Which of the crystals of space group P1 has the formation energy I want?

The question now is which of 13 crystals of space group P1 has a formation energy of -3.11 eV/atom, to within 0.09 eV/atom. I calculate the formation energy with r2SCAN in the unnamed code, one candidate at a time. Earlier calculations give me the volume per atom for each candidate, as follows.

| candidate | volume per atom (Å³) |
|---|---|
| Y2Ga9InN12 | 12.73 |
| GeSn3Se2S6 | 28.79 |
| Al5Ga2InSb4As4 | 27.29 |
| Ba4Se3S5 | 31.32 |
| HfSi4Ge3O16 | 16.33 |
| AlTlCu2SeS3 | 21.02 |
| YAl6GaO12 | 10.33 |
| TaNbTe5Se3 | 27.52 |
| Sc7Ga5Ge6O30 | 12.00 |
| GeSn2TeSe3 | 27.91 |
| CsK3Tl4O4 | 25.18 |
| ScAlCu2SeS3 | 20.31 |
| Al3Ga3As4P2 | 21.98 |

Earlier results for crystals of space group P1 show that those with a larger volume per atom mostly have a higher formation energy. I use this to guide my choice.

To begin, I calculate Sc7Ga5Ge6O30 and obtain a formation energy of -2.61 eV/atom. The result is too high. The next candidate should have a smaller volume per atom, so I take YAl6GaO12, with 10.33 Å³, and obtain -3.14 eV/atom. The result lies within the tolerance of the target, which makes this the crystal I wanted.